In this example we search 9 crystals that contain zinc for a minimum direct gap of 1.5 eV, allowing 0.1 eV, and we calculate the minimum direct gap of one candidate at a time with G0W0@PBE in VASP 6.6.1. The geometries entering these calculations come from a prior relaxation with PBEsol. To steer the search we use the mean atomic mass, which is already known for every candidate, as shown in the table below.

| candidate | mean atomic mass (u) |
|---|---|
| Zn2Sn2SeS3 (P3m1) | 67.92 |
| ZnBeS2 (R3m) | 34.63 |
| MgZnO2 (P-6m2) | 30.42 |
| Mg3ZnO4 (Pmmm) | 25.29 |
| ZnCdTeSe (P3m1) | 96.09 |
| InGaZnO4 (R3m) | 44.85 |
| ZnSiO3 (R32) | 28.29 |
| SrZnNF (P4/nmm) | 46.50 |
| MgZn2O3 (P3m1) | 33.84 |

Since earlier results for crystals that contain zinc mostly pair a higher mean atomic mass with a smaller minimum direct gap, we can use the mean atomic mass to steer the search among these candidates.

The first candidate is Zn2Sn2SeS3, and the calculation gives a minimum direct gap of 2.0 eV. Since the result is too high, ZnCdTeSe comes next. Its mean atomic mass of 96.09 u is higher. The calculation gives 1.5 eV. The result lies close enough to the target of 1.5 eV, and this crystal is therefore the one sought.